The question is which of 11 crystals of two elements has an estimated Vickers hardness of 29.0 GPa, within 0.8 GPa. I calculated candidates one at a time using LDA in VASP 6.6.1.

The bulk modulus of each candidate is already known from earlier calculations, and I list it in the table below.

```
candidate	structure	bulk modulus (GPa)
AlN	wurtzite	211
AlP	zinc blende	90
SiSn	wurtzite	65
GaP	zinc blende	90
SiSn	Pmma	63
BP	wurtzite	175
SiC	zinc blende	227
AlAs	zinc blende	75
InN	zinc blende	146
AlSb	zinc blende	56
Si3Sn	R-3m	78
```

In earlier results for crystals of two elements, the estimated Vickers hardness is mostly higher when the bulk modulus is higher. This trend guides the choice.

1. I began with AlN and got 18.7 GPa.
2. Since the result is below the target, I picked SiC, with a higher bulk modulus of 227 GPa. Its result is 29.0 GPa.

That is close enough to 29.0 GPa, so the search ends with this crystal.